### Finding the pressure that gives BN (P6_3/mmc) a chosen density

The goal is to find the pressure that gives BN (P6_3/mmc) a density of 2.348 g/cm³, within 0.006 g/cm³. Calculations with rev-vdW-DF2 in Quantum ESPRESSO 7.5 are used for this. The calculations can only be done at 0, 0.5, 1 and 2 GPa.

The search begins at 0 GPa. Here the result is 2.299 g/cm³. So far the result is too low. Since pressure raises the density, the next setting should be 1 GPa. The run with 1 GPa gives 2.361 g/cm³. The runs at 0 GPa and 1 GPa enclose the target. The setting 0.5 GPa lies between them. There the result is 2.332 g/cm³. Between 0.5 GPa and 1 GPa there is no further setting. The target of 2.348 g/cm³ lies between their two results. Still, both are outside the tolerance. Of the two, 1 GPa comes closest with 2.361 g/cm³. A linear estimate gives about 0.78 GPa for the target.